# Tuning Al2AsP (P3m1) to a set band gap through the strain along [0001] under uniaxial stress

This entry searches for the strain along [0001] under uniaxial stress at which Al2AsP (P3m1) has a band gap of 1.50 eV, within 0.01 eV. All runs use LDA in PySCF. The calculations use structures relaxed beforehand with PBEsol. Runs are available only at -3, -2, -1 and 0 %.

The search starts at 0 %. The result is 1.67 eV. The first run used the setting at the end of the range, and its value was too high. Only settings on one side remain. The next run uses -1 % and gives 1.64 eV.

Right direction, but not far enough. So the next run is at -2 %. Result: 1.61 eV. The last step went the right way, but not far enough. The next run is at -3 %, further on. It gives 1.50 eV. This is within the tolerance. The search ends.